Among 11 crystals that contain arsenic, the one with a volume per atom of 21.9 Å³ is to be found, to within 0.2 Å³. The candidates are calculated one at a time in UPET 0.3.1 with PET-OMat-S. For all candidates, the mean atomic mass is known in advance. It is given in the table below.

| candidate | structure | mean atomic mass (u) |
|---|---|---|
| Ga3InSb2As2 | Amm2 | 89.7 |
| Al2In3As4P | Cm | 72.9 |
| Ge3As4 | P-43m | 73.9 |
| Ag3AsS4 | Pmn2_1 | 65.8 |
| Mg4As2S | P4/mmm | 39.9 |
| Ca3Zn6Bi2As3P | P31m | 79.1 |
| Al4Ga4As5P3 | Pm | 53.4 |
| In2AsN | I-42d | 79.6 |
| AlGa3AsP3 | Cm | 50.5 |
| Al5As2P3 | Cm | 37.8 |
| Cu6SbAsSe8 | Amm2 | 75.6 |

The choice of candidates can be guided by earlier results for crystals that contain arsenic. In those, the volume per atom was mostly larger when the mean atomic mass was higher.

1. A value of 22.7 Å³ is obtained for Cu6SbAsSe8, the first candidate.
2. This result is too high, so a crystal with a lower mean atomic mass is chosen next: Ag3AsS4, whose mean atomic mass is 65.8 u. It gives 23.2 Å³.
3. For Ag3AsS4, the result moved away from the target rather than towards it. It can be seen that mean atomic mass is not the only thing that matters. The search is therefore carried on. A lower mean atomic mass should bring the value down, so Al4Ga4As5P3 is chosen, with 53.4 u. Its result is 22.6 Å³.
4. By a linear estimate through the last two points, a mean atomic mass of about 38.9 u would be needed. Of the candidates not yet calculated, Mg4As2S comes nearest, at 39.9 u, and its result is 22.2 Å³.
5. The value is too high. The next candidate is therefore Al5As2P3, whose mean atomic mass of 37.8 u is lower, and 21.9 Å³ is found for it.

The target, 21.9 Å³, is met within the tolerance, so the search ends with this crystal after five runs.